For Pt2SiGe (Pmn2_1), the biaxial strain in the (010) plane that gives a volume per atom of 16.009 Å³, within 0.008 Å³, is sought with PET-OMat-S calculations in UPET. The search is limited to runs at -0.5, 0, +0.5 and +1 %.

The first run, at 0 %, gives 16.060 Å³. So far the result is too high, and stretching a crystal usually gives it more volume. The search therefore moves to -0.5 %: 16.004 Å³. The result lies within tolerance, and the search is complete after two runs.